This entry records a search among 12 crystals that contain scandium for one with a density of 6.119 g/cm³, within 0.100 g/cm³. Candidates are calculated one after another with LDA, using CP2K. The mean atomic mass of each candidate is already known and is listed below.

<table>
<tr><th>candidate</th><th>structure</th><th>mean atomic mass (u)</th></tr>
<tr><td>ScGa5N6</td><td>P3m1</td><td>39.8</td></tr>
<tr><td>MgSc2C2</td><td>P-6m2</td><td>27.6</td></tr>
<tr><td>Y2Sc2AlInN6</td><td>P2/m</td><td>41.1</td></tr>
<tr><td>YScN2</td><td>I4_1/amd</td><td>40.5</td></tr>
<tr><td>ScTlS2</td><td>P6_3/mmc</td><td>78.4</td></tr>
<tr><td>ScIn2SbP2</td><td>P-6m2</td><td>76.4</td></tr>
<tr><td>ScAlBN3</td><td>P3m1</td><td>20.8</td></tr>
<tr><td>ScB2N3</td><td>P6_3/mcm</td><td>18.1</td></tr>
<tr><td>ScAlAs2</td><td>P3m1</td><td>55.4</td></tr>
<tr><td>Y2Sc5GaN8</td><td>C222</td><td>36.5</td></tr>
<tr><td>YSc3GaN5</td><td>R3m</td><td>36.4</td></tr>
<tr><td>Sc2SnPbO6</td><td>R3</td><td>51.2</td></tr>
</table>

The choice is guided by earlier results for crystals that contain scandium: in these, the density is mostly higher where the mean atomic mass is higher.

1. Starting with ScAlAs2, the result is 3.726 g/cm³.
2. The value is below the target. The next candidate has a higher mean atomic mass: ScTlS2, at 78.4 u, which gives 6.052 g/cm³.

The search is complete after two runs, as this is the crystal sought.